The transverse speed of sound of Mg5In2 (C2/m) depends on the share of In replaced by Al, and PET-MAD-S 1.6 runs in UPET 0.3.1 are used to find where it reaches 3.09 km/s, within 0.05 km/s. Calculations can be performed at 25, 50, 75 and 100 % only.

The first run, at 75 %, gives 3.18 km/s. This is too high, and one run does not show which way to go. A second run at 25 % gives 2.67 km/s.

The results at 25 % and 75 % lie on either side of the target. A run at 50 %, in between, gives 2.93 km/s. Between 50 % and 75 % the result passes the target of 3.09 km/s, but both values stay outside the tolerance and no further setting is available. The best result is 3.18 km/s, at 75 %. A straight line through the two results reaches the target at about 66 %.